Selection among crystals with the Heusler structure by elastic constant C12

This section searches 11 crystals with the Heusler structure for an elastic constant C12 of 103.26 GPa within 7.00 GPa, calculating one candidate at a time with MACE-MPA-0 in MACE.

The following table lists the candidates together with their formation energy, taken from earlier calculations.

| candidate | formation energy (eV/atom) |
|---|---|
| Li2LaIn | -0.332 |
| NbAl2Ni | -0.174 |
| Ni2AgSn | -0.045 |
| Ta2CoW | -0.065 |
| AlNi2W | -0.115 |
| TiAlRu2 | -0.779 |
| Ni2AuSn | -0.113 |
| LiNi2Sn | -0.283 |
| RbLi2Sb | -0.409 |
| Ta2CoMo | -0.157 |
| AlCu2W | 0.246 |

The selection relies on a trend found earlier for crystals with the Heusler structure: a higher formation energy mostly accompanies a higher elastic constant C12. The first calculation, for Ni2AgSn, yields an elastic constant C12 of 126.15 GPa. The result exceeds the target. The next candidate is therefore Ta2CoMo, whose formation energy is lower at -0.157 eV/atom. Its result is 179.86 GPa. Contrary to expectation, the calculation for Ta2CoMo moves the result away from the target. The formation energy is therefore not decisive by itself. The search is continued. Being above the target, the result points to a crystal with a lower formation energy. For RbLi2Sb, with -0.409 eV/atom, the calculation gives 12.78 GPa. A straight line through the last two results places the target at a formation energy of about -0.273 eV/atom. Of the remaining candidates, LiNi2Sn comes nearest (-0.283 eV/atom), and it gives 105.15 GPa. Since this crystal matches the target of 103.26 GPa, the search concludes with it.